### Finding the pressure for a set density in Al2Au (antifluorite)

The search varies the pressure until the density of Al2Au (antifluorite) matches 8.505 g/cm³ within 0.040 g/cm³, using PBEsol in VASP. Only the settings 0, 4, 8, 12 and 16 GPa are available for this search.

The initial setting is 0 GPa, and the result is 7.711 g/cm³. So far the result is too low, and pressure raises the density. The next run therefore uses 4 GPa and yields 7.963 g/cm³. By a linear estimate from the last two runs, the target lies at about 12.6 GPa. At the nearest setting, 12 GPa, the result is 8.398 g/cm³. The value moved toward the target without reaching it. A run further on, at 16 GPa, gives 8.591 g/cm³. No available setting meets the target of 8.505 g/cm³. It lies between the results for the neighbouring settings 12 GPa and 16 GPa, neither of which comes close enough. The nearer one, 16 GPa, gives 8.591 g/cm³, and linear interpolation places the target near 14.2 GPa.